**Screening of crystals of space group P4/mmm that contain sulfur for a target mean nearest-neighbour distance**

It is to be found which of 12 crystals of space group P4/mmm that contain sulfur reaches a mean nearest-neighbour distance of 2.519 Å to within 0.030 Å. For this, PBEsol calculations in GPAW are run on one candidate at a time. The table below lists the known mean atomic mass of each candidate.

```
candidate     mean atomic mass (u)
KCu4S3                          49
HfTi2PbS6                       67
HgPbSeS                        130
Ba3Fe2SO5                       58
Na4MnSN2                        26
Ba2ZrSnS6                       68
CdHgTeS                        118
KBiS2                           78
Ti2SnPbS6                       61
Zn4Se3S                         66
Sn2Pb2TeSe2S                   121
In2TeS                          97
```

Among crystals of space group P4/mmm that contain sulfur, a higher mean atomic mass has mostly been found together with a larger mean nearest-neighbour distance in earlier results. The choice of the next candidate is guided by this. A first calculation was made for Ba2ZrSnS6, giving 2.694 Å. The last result lies above the target, which points to a crystal with a lower mean atomic mass. KCu4S3, at 49 u, produces 2.427 Å. According to a straight line through the last two results, a mean atomic mass of about 56 u is needed. The nearest remaining candidate, Ba3Fe2SO5 (58 u), gave 2.282 Å. Contrary to the rule of thumb, Ba3Fe2SO5 gave a value further from the target, which shows that the mean atomic mass does not decide the matter alone. The search was then continued. To bring the result up, a candidate with a higher mean atomic mass is needed. The next calculation is for HfTi2PbS6, with a mean atomic mass of 67 u, and gives 2.511 Å. The result matches the target, 2.519 Å, and this crystal is accepted. The search is completed after four runs.